**W4Se7S (Cm): setting the density by strain along [100] under uniaxial stress**

For W4Se7S (Cm), runs with LDA in SIESTA search for the strain along [100] under uniaxial stress that brings the density to 9.575 g/cm³, within 0.020 g/cm³. Runs are possible only at -1.5, 0, +1.5 and +3 %.

First run: 0 %, giving 9.460 g/cm³.
So far the result is too low. Because stretching a crystal usually lowers its density, the search turns to −1.5 %. The run there gives 9.576 g/cm³.
The target of 9.575 g/cm³ is met within the tolerance, and the search is complete after two runs.